Which biaxial strain in the (001) plane gives Lu2Ti2O7 (Fd-3m) a band gap of 2.26 eV, within 0.01 eV? To find out, we ran PBEsol calculations in VASP at several settings. We were able to run the calculations at -3, -2, -1 and 0 %, and at no other settings.

The first run, at 0 %, gives 2.52 eV. Since the value from the first run is too high and that run already used the end of the range, every remaining candidate lies on one side. The next candidate, −1 %, gives 2.45 eV.

From a straight line through the latest two values, the target falls at roughly −3.7 %. Running the nearest setting, −3 %, gives 2.26 eV. The search is therefore complete after three runs.